Search over share of Al replaced by Si for Al5CoNi4 (Cmmm). Target formation energy: -0.6694 eV/atom within 0.0100 eV/atom. Each run is a PBEsol calculation in VASP 6.6.1. Calculations can be done for 0, 40, 60, 80 and 100 % and for no other settings.

Starting point: 40 %. Result: -0.6174 eV/atom. This is too high. One run does not show which way to go, so a second run is made at 60 %. It gives -0.5697 eV/atom. Drawing a straight line through the two latest runs points to about 18 %. So the next run is at 0 %, which gives -0.6646 eV/atom. The target was -0.6694 eV/atom. This result is within the tolerance. No further runs are needed.